Finding the biaxial strain in the (0001) plane at which AlGaIn2O6 (R3) reaches a target minimum direct gap

At what biaxial strain in the (0001) plane does AlGaIn2O6 (R3) reach a minimum direct gap of 1.750 eV, within 0.010 eV? Calculations with PBE in Quantum ESPRESSO can answer that, as follows. Only the following settings can be run: 0, +0.8, +1.6 and +2.4 %.

The first calculation is at 0 % and yields 2.039 eV. The first run used a setting at one end of the range, and its value came out too high. That leaves only the settings on one side, so the next run uses +1.6 %. It gives 1.853 eV. From a straight line through the two most recent results, the target should be at about +2.49 %. The run at +2.4 %, as close as possible to that, gives 1.749 eV. This result is close enough to 1.750 eV, and the search ends after three runs.